Calculations with EAM, performed in LAMMPS, are used to find the biaxial strain in the (001) plane that brings the in-plane stress of TaWMo2 (P2/m) to 9.0 GPa within 0.9 GPa. The settings accessible to the calculations are restricted to -2, -1, +1 and +2 %.

The first calculation, at −1 %, gives −4.5 GPa. Because more stretching needs more tensile stress, and the current value is too low, the search was moved to +1 %. There, 4.3 GPa was obtained. The last two runs define a straight line that meets the target near +2.1 %. The closest setting that can be used is +2 %, which gives 8.4 GPa. The target value, 9.0 GPa, is thus reached within the tolerance, and the search was stopped.